This search looks among 13 crystals that contain indium for one with an effective electron mass of 0.108 mₑ, within 0.020 mₑ. Candidates are calculated one by one with LDA in Quantum ESPRESSO. For each candidate, earlier calculations provide the band gap. These values are given in the table.

\begin{tabular}{lrr}
\hline
candidate & structure & band gap (eV) \\
\hline
Sc2GaInO6 & P-3m1 & 2.29 \\
InB2N3 & P3m1 & 0.55 \\
Sc2AlInN4 & Pmm2 & 1.15 \\
YInN2 & R-3m & 1.90 \\
ScGa2InO6 & P-3m1 & 2.37 \\
In2Se3 & P6\_1 & 0.84 \\
Sc2AlInN4 & R-3m & 1.29 \\
CsRbIn2Br3F3 & R3m & 2.30 \\
ScInN2 & Cm & 1.47 \\
GaInS2 & P-6m2 & 0.95 \\
GaIn4P5 & Cm & 0.68 \\
AlInAsP & P3m1 & 0.80 \\
AlGaIn4N6 & P3m1 & 0.40 \\
\hline
\end{tabular}

For crystals that contain indium, earlier results link the band gap and the effective electron mass. A larger band gap mostly means a larger effective electron mass. The choice of candidates follows this rule. The first candidate is Sc2GaInO6. Its effective electron mass comes out at 0.298 mₑ. Too high. A crystal with a smaller band gap is next. ScInN2 has 1.47 eV and gives 0.251 mₑ. This is too high, so the next candidate has a smaller band gap: GaInS2, with 0.95 eV. It gives 0.149 mₑ. By a linear estimate, the target needs a band gap of about 0.74 eV. Among the remaining crystals, GaIn4P5 is closest at 0.68 eV. Its result is 0.056 mₑ. A linear estimate from the last two results gives a band gap of about 0.83 eV. The closest remaining candidate is In2Se3, at 0.84 eV. It gives 0.095 mₑ. The result for In2Se3 is 0.095 mₑ, which meets the target of 0.108 mₑ. The search needed five runs.